Crystals that contain gallium: search for a crystal with the required formation energy

The objective was a formation energy of −1.586 eV/atom, within 0.080 eV/atom, from one of 10 crystals that contain gallium. Candidates were calculated one after another in the unnamed plane-wave code with r2SCAN.

The volume per atom of each candidate was already known from earlier calculations and is listed below.

| candidate | structure | volume per atom (Å³) |
|---|---|---|
| AlGaInP3 | Imm2 | 22.1 |
| LiGa2CuTe4 | I-42m | 28.3 |
| AlGa3O6 | Cm | 10.3 |
| MgGaInSnN4 | Pm | 13.6 |
| GaBiO3 | I4/mcm | 11.5 |
| Al5GaN6 | P31m | 10.6 |
| AlGaCu2SeS3 | P1 | 19.2 |
| Ga6Sb2As3P | P3m1 | 20.2 |
| Ga2HgS4 | P-42m | 22.9 |
| LaLuGa2O6 | R32 | 11.3 |

Previous results for crystals that contain gallium had shown that a larger volume per atom was mostly accompanied by a higher formation energy, and the next pick was based on this.

Run one was done for Ga6Sb2As3P and gave −0.019 eV/atom.

The value was above the target. AlGa3O6 followed, with a smaller volume per atom of 10.3 Å³, and yielded −2.389 eV/atom.

The last two results, joined by a straight line, indicated a volume per atom of roughly 13.7 Å³. The next candidate was MgGaInSnN4 (13.6 Å³), giving −0.386 eV/atom.

A straight-line estimate through the two latest results pointed to a volume per atom near 11.6 Å³. Among the candidates left, GaBiO3 (11.5 Å³) was closest. Its result was −1.571 eV/atom.

This crystal matched the requirement, and the search ended after four runs.